At which strain along the line at right angles to a shortest lattice vector under uniaxial stress does the band gap of WMoS4 (single layer) come to 2.139 eV, within 0.008 eV? Calculations with HSE03 in VASP are used to answer this. All crystal structures were relaxed beforehand with PBEsol. Calculations are available only at the following settings: 0, +1, +2 and +3 %.

A first calculation at 0 % gives 2.194 eV.

With the first value too high at an end of the available range, all remaining settings lie on one side of it. Next comes +2 %, at which the result is 2.091 eV.

A linear estimate based on the last two runs gives about +1.1 %. Taking the nearest available setting, +1 %, the result is 2.144 eV.

As this falls within the tolerance, the search is complete.